The aim was to find the pressure at which the c-axis Drude plasma energy of VB2 (P6/mmm) reached 6.97 eV, within 0.02 eV. This was answered with LDA calculations in VASP. The set of settings was fixed in advance at 0, 5, 10 and 15 GPa, so runs could be made at these values only.

The first run, at 0 GPa, gave 6.76 eV. After the first run at an extreme setting gave a value that was too low, the search was limited to settings on one side. The result for 10 GPa was 6.94 eV. The right way, but not far enough: a run at 15 GPa, further along, gave 7.02 eV. Neither 10 GPa nor 15 GPa, adjacent among the available settings, gave a result within the tolerance, although 6.97 eV lay between their results. Interpolating linearly between the two suggested about 11.9 GPa. The better result came from 10 GPa, with 6.94 eV.